The task is to find the biaxial strain in the (001) plane at which the mean nearest-neighbour distance of AlGa2In2Sb5 (Imm2) reaches 2.693 Å, within 0.003 Å. We answer it with PBE calculations in GPAW 26.7.0. Calculations are available only at -3, -1.5, 0, +1.5 and +3 %, so the answer has to be chosen from among these settings.

We begin at 0 % and obtain 2.723 Å. We know that stretching a crystal usually moves its atoms apart. With the value so far too high, this tells us to continue with -1.5 %, and that run yields 2.709 Å. Drawing a straight line through the last two results, we expect the target near -3.2 %. We therefore run at -3 %, the closest available setting, and obtain 2.695 Å. This is within the tolerance, so the search ends here after three runs.